Among 11 crystals of three elements, we look for a mean nearest-neighbour distance of 3.3364 Å, to within 0.0400 Å, running PBEsol+D3(BJ) in VASP 6.6.1 for one candidate after another. For guidance, the known mean atomic mass of each candidate appears in the following table.

```
candidate,mean atomic mass (u)
GaAlAs2 (P3m1),61.6
Zn2In2S5 (R3m),57.9
CsGeI3 (cubic perovskite),117.2
SiGeO4 (I4_1md),27.5
CsSnI3 (cubic perovskite),126.5
CsPbI3 (cubic perovskite),144.2
In2AsP (R3m),83.9
Al4As3P (P-43m),45.5
SiGe8Sn (Cm),72.8
ZnGeAs2 (I-42d),72.0
SiGe2Sn3 (P3m1),88.2
```

Earlier results for crystals of three elements show that those with a higher mean atomic mass mostly have a larger mean nearest-neighbour distance. This guides the choice.

The first candidate is Al4As3P, and its mean nearest-neighbour distance comes out as 2.3941 Å. Since the result falls short of the target, CsSnI3 follows, with a higher mean atomic mass of 126.5 u, and yields 3.2596 Å. From the last two results, a straight line points to a mean atomic mass near 133.7 u. Running CsPbI3, at 144.2 u, gives 3.3246 Å. That matches the target of 3.3364 Å, so this is the crystal the search was looking for. Total: three runs.